For MgZnSe2 (R3m), the thickness of a film with (11-20) faces is varied until the band gap lies within 0.04 eV of 2.95 eV. The band gap at each setting is calculated with HSE06@PBE in GPAW. Crystal structures were taken from earlier PBE relaxations. Runs are available only at 4.1, 8.3, 12.4 and 16.6 Å.

At 4.1 Å, the starting point, the result is 3.65 eV. The starting run, at the edge of the range, returned a value above the target. This leaves settings on a single side. The run with 12.4 Å follows and yields 2.94 eV. Result: 12.4 Å, with 2.94 eV, meets the target of 2.95 eV.